Question: at which biaxial strain in the (0001) plane does the density of TiNb3Al4Ru8 (R-3m) reach 8.843 g/cm³, within 0.020 g/cm³? Answered by calculations with PBEsol in VASP. Only the following settings are open for runs: -1.2, 0, +1.2 and +2.4 %.

The first calculation, at 0 %, yields 9.096 g/cm³. Current value: too high. Since stretching a crystal usually lowers its density, the next setting is +2.4 %. Result: 8.836 g/cm³. The target was 8.843 g/cm³, and this result is within tolerance. Done.